We look for the biaxial strain in the (010) plane at which ScAlN2 (Cm) has a volume per atom of 11.94 Å³. A deviation of up to 0.01 Å³ is accepted. The calculations use PET-MAD-S 1.6+D3(BJ) in UPET 0.3.1. Calculations are available only at -1.5, -1, -0.5 and 0 %.

A first calculation at 0 % yields 12.12 Å³. At this point the value is too high. The relevant fact is that stretching a crystal usually gives it more volume. This points to -0.5 % as the next setting. The run gives 12.06 Å³. The last two runs define a straight line. That line meets the target at about -1.50 %. The next run is at the nearest available setting, -1.5 %, and gives 11.94 Å³. This value is close enough to 11.94 Å³. The search ends after three runs.